Which of 15 crystals of three elements has an effective hole mass of 0.99 mₑ, within 0.09 mₑ? The effective hole mass is calculated with r2SCAN+rVV10 in VASP, one candidate at a time. Before these calculations, the structures had been relaxed with another method, r2SCAN.

From earlier calculations, the band gap is already known for each candidate:

<table>
<tr><th>candidate</th><th>structure</th><th>band gap (eV)</th></tr>
<tr><td>Si2GeN4</td><td>Imma</td><td>2.45</td></tr>
<tr><td>TlAsF6</td><td>R-3</td><td>5.34</td></tr>
<tr><td>Yb4SeS3</td><td>Pm-3m</td><td>2.36</td></tr>
<tr><td>Hf3GeO8</td><td>Pmmm</td><td>2.22</td></tr>
<tr><td>MgHg2Te3</td><td>I-4m2</td><td>0.45</td></tr>
<tr><td>TaVO5</td><td>P2_1/m</td><td>1.85</td></tr>
<tr><td>ZrHf2O6</td><td>P-3m1</td><td>4.04</td></tr>
<tr><td>Cd4Te3Se</td><td>P3m1</td><td>0.77</td></tr>
<tr><td>CsMnI3</td><td>P6_3/mmc</td><td>2.77</td></tr>
<tr><td>ZnGeO2</td><td>R-3m</td><td>0.64</td></tr>
<tr><td>Hf3SiO8</td><td>Immm</td><td>3.32</td></tr>
<tr><td>Ga3SbN4</td><td>Cm</td><td>0.56</td></tr>
<tr><td>SnSiO4</td><td>I4_1md</td><td>3.24</td></tr>
<tr><td>BaAg2S2</td><td>I4/mmm</td><td>1.33</td></tr>
<tr><td>Y12SiO20</td><td>I23</td><td>3.44</td></tr>
</table>

Earlier results for crystals of three elements show that those with a larger band gap mostly have a larger effective hole mass, and this guides the choice. First, CsMnI3 is calculated, giving 1.65 mₑ. Since the result is too high, we pick a crystal with a smaller band gap, namely TaVO5 (1.85 eV), and get 2.41 mₑ. Contrary to the rule of thumb, the result for TaVO5 lies further from the target, which shows that band gap is not all that matters. We carry on. Since the result is too high, we pick a crystal with a smaller band gap, namely MgHg2Te3 (0.45 eV), and get 0.12 mₑ. A straight line through the last two results puts the target at a band gap of about 0.98 eV. Among the candidates left, Cd4Te3Se comes nearest (0.77 eV), and it gives 0.23 mₑ. With the value below the target, BaAg2S2 is chosen for its larger band gap of 1.33 eV. It yields 0.95 mₑ. Since the result lies within the tolerance, the search is over and this crystal is the one sought.